This search seeks the pressure for which CaF2 (fluorite) has a bulk modulus of 103.9 GPa, with a tolerance of 3.0 GPa. Each run is a PBEsol calculation performed in VASP 6.6.1. Within this study, a crystal can be evaluated at 0, 4, 8 and 16 GPa only.

Starting at 0 GPa, one obtains 87.4 GPa.
The first run used the extreme setting, and the value it gave is too low. Only settings on one side of the range remain, so 8 GPa is tried next. It gives 122.8 GPa.
Drawing a straight line through the two most recent points, one expects the target at roughly 3.7 GPa. The run at 4 GPa, the nearest available setting, gives 105.5 GPa.
This is within the tolerance around the target, and no further runs are needed. The search required three runs in total.